The effective electron mass of WMo3O12 (Pm) as a function of biaxial strain in the (001) plane

The question for WMo3O12 (Pm) is which biaxial strain in the (001) plane puts its effective electron mass at 0.824 mₑ, allowing 0.008 mₑ either way. We find out with rev-vdW-DF2 calculations in Quantum ESPRESSO. The settings available for the runs were -1.5, -1, -0.5 and 0 %, and no others.

At 0 %, the first calculation gives 0.882 mₑ.

Because the starting setting was already at the edge of the range, a result that is too high leaves the search with only one direction to move in. Trying −1 % next gives 0.771 mₑ.

From the last two runs, a linear estimate gives about −0.52 %. We take the nearest available setting, −0.5 %, and obtain 0.823 mₑ.

That is close enough to the target of 0.824 mₑ, and the search stops after three runs.